Target maximum atomic spin moment of Mn3Pt (P-4m2) and the corresponding biaxial strain in the (100) plane

This memo sets out a search for the biaxial strain in the (100) plane giving Mn3Pt (P-4m2) a maximum atomic spin moment of 3.427 μB within 0.008 μB, using MS-B86bl calculations in VASP. The geometries used here are those obtained from an earlier relaxation with PBEsol. For this study, calculations are possible at 0, +1.5, +3 and +4.5 % and at no other setting.

The initial run was made at +1.5 % and gave 3.367 μB. The value is below the target. With only one point the direction is unknown, so we tried +4.5 %, which gives 3.456 μB. A straight line through the last two runs suggests +3.5 %. The nearest setting that can be used is +3 %, giving 3.426 μB. That is close enough to the target, and the search stops at this point.